PBE0 calculations in VASP 6.6.1 are used to identify, among 11 crystals that contain aluminium, a crystal whose band gap equals 1.2 eV within 0.2 eV. One candidate is calculated at a time. Structural relaxation was performed separately, using PBE, before the properties were computed. The following table gives the mean atomic mass of each candidate, which is known in advance.

```
candidate     structure  mean atomic mass (u)
ScAl3O6              R3                 22.19
Sc3AlIn2N6         C2/m                 39.63
AlGaSbAs             Pm                 73.35
AlIn4Sb5            I-4                109.51
GaAlN2             P3m1                 31.18
Al3In2BN6          P3m1                 33.79
ScAlInN3           P3m1                 38.13
Mg6AlB3S12           Pm                 26.82
AlP         zinc blende                 28.98
Al3InSb2P2           Cm                 62.65
AlGaO3               Cm                 28.94
```

Candidates are selected on the basis that, for crystals that contain aluminium, earlier results mostly link a higher mean atomic mass with a smaller band gap.

For Al3In2BN6, chosen as the starting candidate, the band gap is found to be 1.8 eV.

The value exceeds the target, so a candidate with a higher mean atomic mass is chosen. For Sc3AlIn2N6 (39.63 u), 3.6 eV is obtained.

The value obtained for Sc3AlIn2N6 does not follow the expected trend, suggesting that factors other than mean atomic mass play a role. Further candidates are calculated. A higher mean atomic mass is sought next because the value is too high, and AlGaSbAs, with a mean atomic mass of 73.35 u, gives 1.3 eV.

This result is within the tolerance, so this crystal was identified as the one sought.